At which biaxial strain in the (001) plane does Hf3SnO8 (Amm2) have a density of 9.29 g/cm³, to within 0.04 g/cm³? Calculations with PET-MAD-S 1.6+D3(BJ) in UPET are used to answer this. The available settings are 0, +1.2, +2.4 and +3.6 %, and runs at settings in between are not possible.

The first run, at +2.4 %, gives 9.36 g/cm³. So far the result is too high. It is known that stretching a crystal usually lowers its density. Following this, the search moves to +3.6 % and obtains 9.17 g/cm³. Neither +2.4 % nor +3.6 % is close enough, although these neighbouring settings give results on either side of 9.29 g/cm³. Of the two, +2.4 % is closer, at 9.36 g/cm³. A linear estimate between them reaches the target at roughly +2.8 %.